## Search over strain along [001] under uniaxial stress for a given volume per atom of VCdAgO4 (Pnma)

Aim: find the strain along [001] under uniaxial stress at which the volume per atom of VCdAgO4 (Pnma) reaches 13.92 Å³, within 0.01 Å³. Calculations with PBE in VASP 6.6.1 answer this. The choice of setting is limited to -3.6, -2.4, -1.2 and 0 %.

At -2.4 %, the first run gives 13.86 Å³.

The value is too low. We know that stretching a crystal usually gives it more volume. So we move to 0 %. The result is 13.96 Å³.

Drawing a straight line through the last two results points to about -1.0 %. The next run is at -1.2 %, the nearest possible. It gives 13.91 Å³.

This matches 13.92 Å³ within the tolerance. The search stops after three runs.